Selecting from crystals of three elements on the basis of mean nearest-neighbour distance

Among 15 crystals of three elements, we seek one with a mean nearest-neighbour distance of 2.773 Å to within 0.030 Å, calculating the mean nearest-neighbour distance with revTPSS in VASP for one candidate at a time.

Each candidate is listed below together with its mean atomic mass, which is known beforehand.

```
candidate         structure  mean atomic mass (u)
Ti2TaSi2             P4/mbm                  66.6
Hg4Te3Se              P-43m                 158.0
FeSbO3                  R3m                  45.1
CaSnO3     cubic perovskite                  41.4
PtRhSi         half-Heusler                 108.7
KTaS3      cubic perovskite                  63.2
Mn2FeO4              spinel                  32.8
V2AlC              P6_3/mmc                  35.2
CsAuBr3              I4/mmm                 113.9
TaNb7P8                Fmm2                  67.4
HgCdTe2               P-6m2                 142.1
Ca2GeO4              I4/mmm                  31.0
Sn2SeS               P4/mmm                  87.1
B4BiP3                 Amm2                  43.1
GaTlSe2              I4/mcm                 108.0
```

For crystals of three elements, earlier data suggest that the mean nearest-neighbour distance is mostly larger where the mean atomic mass is higher, which is used to direct the search.

For the first candidate, GaTlSe2, the calculated mean nearest-neighbour distance is 2.639 Å.

As this falls short of the target, a crystal with a higher mean atomic mass is chosen next: CsAuBr3, with 113.9 u, which gives 2.767 Å.

This crystal thus satisfies the target, and the search ends after two runs in total.